For HfTiV4H8 (I-4), I'm looking for the pressure that gives a mean nearest-neighbour distance of 1.7667 Å ± 0.0020 Å, using PET-OMAD-S in UPET. Calculations were possible at 0, 4, 8 and 16 GPa, and at no other settings.

Run 1 at 0 GPa comes out at 1.8084 Å. The value so far is too high. Since pressure usually brings the atoms closer together, the next run goes to 8 GPa, which gives 1.7858 Å. A linear estimate gives about 14.8 GPa. The closest available setting is 16 GPa, with 1.7669 Å. That is within the tolerance, so the search stops here.